# Search over strain along [001] under uniaxial stress for a given uniaxial stress in SnSe2O6 (Pa-3)

Calculations with PET-MAD-S 1.6 in UPET serve to determine the strain along [001] under uniaxial stress at which SnSe2O6 (Pa-3) reaches a uniaxial stress of -0.43 GPa, within 0.04 GPa. The accessible settings are limited to -1.5, -0.75, +0.75 and +1.5 %, and no intermediate values can be run.

Starting at +0.75 %, the result is 0.24 GPa.

So far the result is too high, and more stretching needs more tensile stress. This points to -1.5 % as the next setting, which yields -0.42 GPa. Here the result falls within the tolerance, which concludes the search.